At which biaxial strain in the (001) plane does the strain normal to the plane of AlAs (zinc blende) come to 1.0 %, within 0.2 %? This is determined here with GFN1-xTB calculations carried out in tblite 0.8.0. Runs can be carried out only at -1.5, -0.75, +0.75 and +1.5 %, so the answer has to be found among these settings.

The first calculation, at +0.75 %, gives −0.9 %.

So far the value is too low. Since a crystal that is stretched in a plane usually gets thinner across it, the next setting should lie on the side that corrects this, and −1.5 % was chosen. It gave 1.8 %.

A linear estimate from the last two points puts the target at roughly −0.83 %. The next run is therefore made at −0.75 %, the nearest available setting, and gives 0.9 %.

This is close enough to the target to end the search, which took three runs in total.